In this example we search 15 crystals of space group Cm for one with a shear modulus of 75 GPa, within 3 GPa. Each candidate's shear modulus is calculated in turn with MACE-MPA-0+D3(BJ) in MACE 0.3.16.

Earlier calculations provide the following values of the mean nearest-neighbour distance for the candidates.

```
candidate,mean nearest-neighbour distance (Å)
ScTaNbAlO8,1.9128
ScAl2InSe6,2.4939
In8Se5S3,2.5839
MgCd2HgS4,2.4919
Ti3VO8,1.8500
In3Sb3Te4SeS4,2.7475
CaMg2ZnCd2Se6,2.5659
Bi3SbTe5Se,3.0227
Bi5SbTe4S5,2.8470
Cd4HgS5,2.5439
MnCdSe2,2.5604
ScAlO3,1.8818
LuAl3O6,1.8258
GaIn2Se2S,2.5405
In2GeSnO7,1.9000
```

Among crystals of space group Cm, a larger mean nearest-neighbour distance has mostly gone with a lower shear modulus in earlier results, and this helps us decide what to try next. The search starts with Bi3SbTe5Se, for which we obtain 16 GPa. That falls short of the target, so we choose a candidate with a smaller mean nearest-neighbour distance, namely In2GeSnO7 at 1.9000 Å. The calculation gives 41 GPa. The result is below the target, so the next candidate should have a smaller mean nearest-neighbour distance. We choose Ti3VO8, with 1.8500 Å, and get 54 GPa. Since the value is too low, we look for a smaller mean nearest-neighbour distance. LuAl3O6 has 1.8258 Å, and its result is 76 GPa. That falls within the tolerance, so the search among the crystals is complete.